### Ionisation energy as a selection criterion for films with (11-20) faces that contain tin

Among 8 films with (11-20) faces that contain tin we look for a crystal whose ionisation energy is 5.177 eV to within 0.020 eV. Each candidate is calculated separately with LDA, using SIESTA 5.4.2. The structures used here come from an earlier relaxation with PBE. Values of band gap, known from earlier calculations, are as follows for each candidate.

```
candidate        crystal structure             film  band gap (eV)
Si2GeSn(11-20)                 R3m  6.2 Å, H-capped          1.405
SnPbSeS(11-20)                 R3m            6.4 Å          0.497
Si5Sn(11-20)                  P3m1  6.0 Å, H-capped          1.414
SnPbTeSe(11-20)                R3m            6.7 Å          0.513
SiGeSn2(11-20)                P3m1  6.4 Å, H-capped          1.537
ZnSnO3(11-20)                  R3c            8.0 Å          0.823
SiGe2Sn(11-20)                 R3m  8.4 Å, H-capped          0.916
Si2Ge3Sn(11-20)               P3m1  8.2 Å, H-capped          1.053
```

The choice is guided by a trend seen in earlier results for films with (11-20) faces that contain tin: where the band gap is larger, the ionisation energy is mostly higher. The search begins with SnPbSeS(11-20), and the result is 4.604 eV. Since the value falls short of the target, we turn to a crystal with a larger band gap, ZnSnO3(11-20) (0.823 eV). Its result is 7.033 eV. From a linear estimate, the target corresponds to a band gap of roughly 0.574 eV. We therefore calculate SnPbTeSe(11-20), whose band gap of 0.513 eV is nearest to this, and obtain 4.692 eV. In all, three runs were made, with 5.177 eV as the aim. The results and the guiding rule narrow the band gap of the wanted crystal to the range from 0.513 eV to 0.823 eV. No candidate still untried lies in this range, so the search closes without a match. The best result was SnPbTeSe(11-20)'s, at 4.692 eV.